## Adjustment of biaxial strain in its plane to set the minimum direct gap of In2SeS (single layer)

This section finds, by HSE03 calculations in VASP 6.6.1, the biaxial strain in its plane at which the minimum direct gap of In2SeS (single layer) comes within 0.030 eV of 2.455 eV. All structures had been relaxed with PBE before these calculations. Calculations are available only at -2, -1, 0, +1 and +2 %.

Starting at 0 %, the value obtained is 2.259 eV. This is too low. The direction of the dependence is not yet known, so a second run is made at +1 %. It gives 2.080 eV. The straight line through the previous two results meets the target at roughly −1.1 %, so the next run is at −1 %, the closest setting available. It gives 2.443 eV. This satisfies the tolerance for the target value 2.455 eV, and the search ends after three runs.